This section looks for the biaxial strain in the (001) plane that gives Ca6As2Br3Cl3 (Pmmm) a mean nearest-neighbour distance of 2.7427 Å, within 0.0060 Å. All runs use PBEsol in GPAW 26.7.0. Calculations are available only at -4.5, -3, -1.5 and 0 %.

The search starts at −1.5 %. The result is 2.8264 Å. A result that is too high calls for a change of setting. The change is chosen because stretching a crystal usually moves its atoms apart. −4.5 % is taken next. It yields 2.7404 Å. This is within the tolerance. The search ends here. An exact value of 2.7427 Å corresponds to about −4.42 %, by interpolation between the runs.